**Lattice parameter a of BaSe (rock salt) as a function of pressure**

The question addressed here is at which pressure the lattice parameter a of BaSe (rock salt) comes to 6.6555 Å within 0.0040 Å. Calculations with LAK in VASP provide the answer. Runs can be carried out at 0, 0.5, 1 and 1.5 GPa, and at no other setting.

The search begins at 0.5 GPa, where the result is 6.7089 Å. Physical reasoning fixes the next step. The present value is too high, and pressure usually shortens the lattice parameters, so the search continues with 1.5 GPa, giving 6.6573 Å. This satisfies the tolerance, which concludes the search.